**Search over pressure for a target volume per atom of Zr2HfTiSi4 (Pmm2)**

The target is a volume per atom of 17.2 Å³ for Zr2HfTiSi4 (Pmm2), with a tolerance of 0.1 Å³. The setting varied is pressure, and each point is calculated with MACE-MPA-0 in MACE. The accessible settings are limited to 0, 3, 6, 9 and 12 GPa.

A first calculation at 6 GPa returns 16.4 Å³.

The search moves to 3 GPa, because the value is too low and pressure lowers the volume per atom. The result there is 16.8 Å³.

A straight line through the last two results puts the target near 0.0 GPa. We run the nearest available setting, 0 GPa, and get 17.2 Å³.

That matches the target of 17.2 Å³ within the tolerance, and the search stops here.